Calculations with LDA in GPAW 26.7.0 are run on one candidate at a time to find which of 9 crystals that contain germanium has a band gap of 0.8 eV, within 0.1 eV. The calculations start from crystal structures that had previously been relaxed with HSE06. Before any calculation of the target property, the mean atomic mass of every candidate was already available, as listed below.

```
candidate,mean atomic mass (u)
SrGeTeO6 (P312),42.65
GeTe2 (P4_12_12),109.28
NbCoGe (half-Heusler),74.82
GeO2 (P3_121),34.88
ZnBeGeSnP4 (Ama2),48.70
Ge2Bi2O7 (Fd-3m),61.38
In2GeTe (I-42d),107.47
Li8GeSnO8 (Amm2),20.83
Ge3Se4O2 (P1),62.86
```

Since earlier results for crystals that contain germanium show that those with a higher mean atomic mass mostly have a smaller band gap, the mean atomic mass served as a guide in choosing the next candidate. The search starts with GeO2, whose band gap comes out at 3.4 eV. The result is too high. A crystal with a higher mean atomic mass is chosen next, namely NbCoGe, with 74.82 u, and the calculation gives 1.1 eV. To bring the value down, the search turns to In2GeTe, which has a higher mean atomic mass of 107.47 u. Its result is 0.0 eV. For this search, the expected mean atomic mass lay between 74.82 u and 107.47 u, as indicated by the results so far and by the rule used to choose candidates. Since no untried candidate has a mean atomic mass in that window, the search was ended there. The closest value came from NbCoGe, at 1.1 eV.